Selecting a crystal by band gap from a set of crystals that contain zinc

We want to find, among 12 crystals that contain zinc, a crystal with a band gap of 0.75 eV, allowing 0.08 eV either way. The band gap is calculated one candidate after another with PBEsol in Quantum ESPRESSO 7.5. The crystal structures used here had been relaxed beforehand with another method, LDA.

Each candidate is listed below together with its mean atomic mass, which is known beforehand.

| candidate | structure | mean atomic mass (u) |
|---|---|---|
| ZnO | P4_2/mnm | 41 |
| MgZnO2 | P4/mmm | 30 |
| Zr2Zn | I4/mmm | 83 |
| ZnCd2Hg3Te6 | Cm | 138 |
| MgZnO2 | Cmmm | 30 |
| ZnAu3 | R-3m | 164 |
| MnZnS2 | P4/mmm | 46 |
| Mg3ZnO4 | P3m1 | 25 |
| MgZnCdHg3Te6 | P1 | 131 |
| ZnIn2Se2S2 | Cmm2 | 74 |
| Zn5Al3 | F222 | 51 |
| Cs2Zn3TeN2 | P6/mmm | 77 |

For crystals that contain zinc, earlier results indicate that mean atomic mass and band gap mostly run against each other. A higher mean atomic mass tends to mean a smaller value of band gap, and we let this steer the search.

The first candidate is MgZnO2 (Cmmm), and its band gap comes out as 2.05 eV.

The value lies above the target, so the next candidate should have a higher mean atomic mass. We take Zr2Zn, with 83 u, and obtain 0.00 eV.

If the last two results are joined by a straight line, the target falls at a mean atomic mass of about 64 u. The remaining candidate closest to this is ZnIn2Se2S2, with 74 u, and we find 1.02 eV.

A linear estimate from the last two points places the target at a mean atomic mass of roughly 76 u. We therefore take Cs2Zn3TeN2 (77 u), the nearest of those left, and obtain 0.75 eV.

The result meets the condition, so this is the crystal sought, found after four runs.